**Dependence of the density of NbMo3C2N2 (Pm) on biaxial strain in the (010) plane**

The question addressed was at what biaxial strain in the (010) plane the density of NbMo3C2N2 (Pm) would be 8.672 g/cm³, with a tolerance of 0.010 g/cm³. It was answered by a series of r2SCAN calculations in VASP 6.6.1. No settings other than -2.4, -1.6, -0.8 and 0 % could be used for the runs.

Starting at 0 %, the calculation gave a value of 8.579 g/cm³.

The current value was too low, and because stretching a crystal usually lowers its density, the search turned to the side this implied. At -0.8 % the result was 8.673 g/cm³.

This met the target of 8.672 g/cm³ within the tolerance, and no further runs were made.